### Strain along [110] under uniaxial stress needed for LaAlO3 (cubic perovskite) to reach a target density

For LaAlO3 (cubic perovskite), the strain along [110] under uniaxial stress was sought at which the density equalled 6.49 g/cm³ to within 0.01 g/cm³. All runs used MACE-MPA-0+D3(BJ) in MACE 0.3.16. The calculations could be set up at 0, +1, +2 and +3 % and at no other settings.

At 0 %, the initial run yielded 6.53 g/cm³. It was known that stretching a crystal usually lowers its density. As the current value was too high, the search moved to +2 %, which gave 6.46 g/cm³. A linear estimate from the last two results put the target at about +1.1 %. The run was made at +1 %, the closest setting, and gave 6.49 g/cm³. The tolerance was met, and the search ended here.